# Finding the biaxial strain in the (100) plane that gives In2AsP (Pm) the wanted minimum direct gap

We looked for the biaxial strain in the (100) plane at which the minimum direct gap of In2AsP (Pm) comes to 0.42 eV, give or take 0.01 eV. All runs were done with r2SCAN in VASP. Keep in mind that results exist only at 0, +0.5, +1 and +1.5 %.

At 0 %, the first result is 0.52 eV. An extreme setting was tried first. The value there is too high. Only one direction is left open. Setting +1 % is run next. It yields 0.42 eV. This lands within the tolerance around the target of 0.42 eV, so no further runs are needed.